Our question is which of 11 crystals that contain tungsten has a maximum zone-centre phonon frequency without LO shift of 273 cm⁻¹, allowing a tolerance of 20 cm⁻¹. We calculate the maximum zone-centre phonon frequency without LO shift with r2SCAN in VASP 6.6.1, one candidate after another. The table below gives the mean atomic mass of each candidate, a value we already know before the search begins.

```
candidate                 mean atomic mass (u)
WAs (I4_1md)                            129.38
Pt2W (I4/mmm)                           191.33
VW (Cmmm)                               117.39
TaW2Mo (F-43m)                          161.15
RhW (P4/mmm)                            143.38
AlW (Cmmm)                              105.41
NbW (Fd-3m)                             138.37
BaWO3 (cubic perovskite)                 73.83
WO3 (P4/nmm)                             57.96
TaWC2 (P4/mmm)                           97.20
TiWC (P3m1)                              81.24
```

To choose among the candidates, we rely on earlier results for crystals that contain tungsten. In those, a higher mean atomic mass has mostly been accompanied by a lower maximum zone-centre phonon frequency without LO shift.

We begin with TaW2Mo, whose maximum zone-centre phonon frequency without LO shift comes out as 233 cm⁻¹. Since the result is too low, the next candidate should have a lower mean atomic mass. RhW, at 143.38 u, gives 181 cm⁻¹. For RhW the rule of thumb fails, since the value moved away from the target. We keep in mind that the mean atomic mass is not all that counts and continue. To bring the value up toward the target, we pick a crystal with a lower mean atomic mass, namely WAs with 129.38 u. It yields 282 cm⁻¹. So this is the crystal we were looking for, with a result close enough to 273 cm⁻¹. The search took three runs.